At which share of Ge replaced by Sn does the shear modulus of SiGe (Pmma) reach 40.1 GPa within 1.0 GPa? Determined by calculations with PET-OMat-S in UPET. Runs are possible only at 0, 25, 50, 75 and 100 %.

Run 1 at 25 %: 44.9 GPa. Too high. One run does not show which way to go, so a second run at 75 %: 34.5 GPa.

The last two runs, joined by a straight line, put the target near 48 %. At 50 %, the closest setting available: 39.4 GPa. That matches 40.1 GPa within tolerance, and the search stops here, after three runs.

The table lists every run in the order performed.

```
share replaced (%)  shear modulus (GPa)
25                                 44.9
75                                 34.5
50                                 39.4
```